# Target density in crystals of two elements

We search 10 crystals of two elements for a density of 8.57 g/cm³, within 0.30 g/cm³. One candidate is calculated at a time, with r2SCAN+rVV10 in the unnamed code. The table lists the mean atomic mass of each candidate. These values are already known.

| candidate | structure | mean atomic mass (u) |
|---|---|---|
| ZrC | WC type | 52 |
| PbI2 | R-3m | 154 |
| GaN | wurtzite | 42 |
| Si5Ge | P3m1 | 36 |
| Ag2Au | Cmcm | 138 |
| Pd3Sn | I4/mmm | 109 |
| MoTe2 | CdI2 type | 117 |
| TaPt5 | C2/m | 193 |
| TiAg | P4/nmm | 78 |
| CoSi2 | fluorite | 38 |

For crystals of two elements, earlier results link the two properties. Those with a higher mean atomic mass mostly have a higher density. The next candidate is chosen on this basis. Candidate 1 is CoSi2, with a result of 5.12 g/cm³. The result is below the target. Next is TiAg, whose mean atomic mass is higher, at 78 u. It gives 7.65 g/cm³. A straight line through the last two results points to a mean atomic mass of about 93 u. So Pd3Sn, with 109 u, is next. This gives 11.51 g/cm³. After three runs, the search stopped without a hit. The expected range for the mean atomic mass is 78 u to 109 u. This follows from the results and the rule used to pick candidates. No untried candidate is inside this range. The best result was 7.65 g/cm³, for TiAg.